**A target band gap among crystals of space group P3m1**

This brief searches 11 crystals of space group P3m1 for a band gap of 2.124 eV within 0.080 eV. Candidates are calculated one by one with HSE06@PBE in GPAW. All structures were relaxed with PBE before these calculations. Each candidate's mean atomic mass is known in advance:

```json
[
  {"candidate": "MgCd2S3", "mean atomic mass (u)": 57.55},
  {"candidate": "MgCd2Se3", "mean atomic mass (u)": 81.01},
  {"candidate": "Si2GeC3", "mean atomic mass (u)": 27.47},
  {"candidate": "LaInS3", "mean atomic mass (u)": 69.98},
  {"candidate": "In2Ag4BrCl5", "mean atomic mass (u)": 76.52},
  {"candidate": "Zn2CdTeSe2", "mean atomic mass (u)": 88.12},
  {"candidate": "YAl2N3", "mean atomic mass (u)": 30.82},
  {"candidate": "Zn5CdSe3S3", "mean atomic mass (u)": 64.37},
  {"candidate": "MgCd2Te3", "mean atomic mass (u)": 105.32},
  {"candidate": "SiC3O8", "mean atomic mass (u)": 16.01},
  {"candidate": "Al2GaSb2As", "mean atomic mass (u)": 73.69}
]
```

Among crystals of space group P3m1, a higher mean atomic mass has mostly gone with a smaller band gap in earlier results. The choice follows this.

1. A first calculation, for MgCd2Te3, gives 1.682 eV.
2. Too low, so the search moves to a lower mean atomic mass and takes Zn2CdTeSe2, with 88.12 u. The result is 1.158 eV.
3. Zn2CdTeSe2 runs against the expected trend and moves away from the target. Other factors besides the mean atomic mass play a part. The search continues. As the value is below the target, MgCd2S3 is chosen next for its lower mean atomic mass of 57.55 u. It yields 2.412 eV.
4. Drawing a straight line through the last two points gives a mean atomic mass of roughly 64.57 u. Nearest among the rest is Zn5CdSe3S3 (64.37 u), yielding 2.106 eV.

The result is close enough to the target, and the search among crystals stops here.